Minimum optical phonon frequency among crystals of space group P3m1

The question here is which of 16 crystals of space group P3m1 reaches a minimum optical phonon frequency of 108.4 cm⁻¹, give or take 4.0 cm⁻¹. We calculated the minimum optical phonon frequency one candidate at a time, using PW91 in SIESTA.

Earlier calculations give us the volume per atom of each candidate, listed in the following table.

| candidate | volume per atom (Å³) |
|---|---|
| Si2Ge | 21.9 |
| CdSiSbN | 21.8 |
| MgSnN2 | 14.8 |
| Cd3TeSeS | 30.6 |
| AlGaBiSb | 32.0 |
| B2SbAs | 16.5 |
| InBSbAs | 24.2 |
| CdHgSeS | 28.8 |
| LaYO3 | 15.3 |
| Zn2TeSe | 26.3 |
| CdHgTeS | 31.4 |
| MgCdTeS | 30.0 |
| ZnHgS2 | 23.1 |
| Mg3TeSeS | 28.4 |
| Si2SnC3 | 12.6 |
| Hg2SeS | 27.9 |

Our choice was guided by earlier results for crystals of space group P3m1, where those with a larger volume per atom mostly have a lower minimum optical phonon frequency. For Zn2TeSe, our first candidate, we get a minimum optical phonon frequency of 43.0 cm⁻¹. This is lower than we want, so we went to MgSnN2, whose volume per atom of 14.8 Å³ is smaller. We get 129.8 cm⁻¹. A straight line through the last two results puts the target at a volume per atom of about 17.6 Å³. Of the candidates left, B2SbAs comes nearest (16.5 Å³), and it gives 107.1 cm⁻¹. That is close enough, so this is the one.